### Target minimum direct gap in crystals that contain fluorine

Which of 11 crystals that contain fluorine has a minimum direct gap within 0.40 eV of 6.67 eV? Candidates are calculated one by one with GLLB-SC in GPAW. All structures had previously been relaxed with PBE. The mean atomic mass is already known for every candidate and is listed below.

| candidate | structure | mean atomic mass (u) |
|---|---|---|
| SnF2 | fluorite | 52.24 |
| AlF3 | R-3c | 20.99 |
| CsHgF3 | cubic perovskite | 78.10 |
| SrClF | P4/nmm | 47.36 |
| InOF | Fddd | 49.94 |
| MgZrF6 | Fm-3m | 28.69 |
| Cs2PdI2F4 | C2/m | 78.00 |
| CdF2 | fluorite | 50.14 |
| KCaCO3F | P-6m2 | 22.60 |
| SrF2 | fluorite | 41.87 |
| KNaF2 | R-3m | 25.02 |

The candidates are crystals that contain fluorine. For such crystals that contain fluorine, earlier results link a higher mean atomic mass with a smaller minimum direct gap in most cases. The choice relies on this link.

1. For the first candidate, AlF3, the minimum direct gap comes out as 13.07 eV.
2. The value exceeds the target, so the search moves to a higher mean atomic mass. SnF2, at 52.24 u, gives 5.59 eV.
3. Fitting a straight line to the last two points gives a target mean atomic mass near 47.73 u. SrClF, with 47.36 u, is the nearest candidate left and gives 10.15 eV.
4. On a linear estimate, the target corresponds to a mean atomic mass of about 51.08 u. Among the candidates not yet tried, CdF2 is closest with 50.14 u. Its result is 6.46 eV.

This is within the tolerance. The search ends after four runs with this crystal.